**Which of the crystals that contain cobalt comes closest to the wanted formation energy**

This search runs through 11 crystals that contain cobalt to find a formation energy of −0.53 eV/atom, allowing 0.03 eV/atom. Calculations with PBE in VASP are done for one crystal at a time. For all candidates, the mean atomic mass is known in advance. The values are as follows.

```
candidate            mean atomic mass (u)
VCoPt2Si4 (Pm)                      76.55
Li2MnCoP2 (P-4m2)                   31.62
FeCoPd2 (P4/mmm)                    81.90
LuCo4Sn2 (P4_2/mnm)                 92.59
Sc4Zn3InCo4 (Amm2)                  60.54
CoSi (CsCl type)                    43.51
ScCo3P2 (P6/mmm)                    47.28
MgZn3CoO5 (Imm2)                    35.94
Al6CoAg (P-6m2)                     41.09
Mn3Fe9Co4 (Pmmm)                    56.45
Co5Pd3Si8 (Cm)                      52.41
```

The choice is guided by earlier results for crystals that contain cobalt. In these, a higher mean atomic mass mostly accompanies a higher formation energy.

Mn3Fe9Co4 is calculated first and gives a formation energy of 0.03 eV/atom. This is too high, so a crystal with a lower mean atomic mass is next: Li2MnCoP2, with 31.62 u. It gives −0.69 eV/atom. By a linear estimate from the last two results, the target corresponds to a mean atomic mass near 37.14 u. MgZn3CoO5, with 35.94 u, is the closest remaining candidate and gives −1.42 eV/atom. The rule of thumb fails for MgZn3CoO5, whose result moved away from the target. The mean atomic mass is therefore only a partial guide, and the search continues. Since the value is too low, the search moves to a higher mean atomic mass. Co5Pd3Si8, with 52.41 u, gives −0.53 eV/atom. The target was −0.53 eV/atom. This crystal meets it within the tolerance, so the search stops here.